**Search over strain along [001] under uniaxial stress for a chosen volume per atom of Si2GeC (Cmm2)**

For Si2GeC (Cmm2), the strain along [001] under uniaxial stress is varied until the volume per atom reaches 15.058 Å³ within 0.010 Å³. All runs use PBEsol in GPAW 26.7.0. The set of permitted settings is limited to 0, +1, +2 and +3 %.

The initial run is made at 0 % and gives 14.989 Å³.

+1 % is chosen next because the value is too low and stretching a crystal usually gives it more volume. The calculation returns 15.059 Å³. That lies within the tolerance, which ends the search.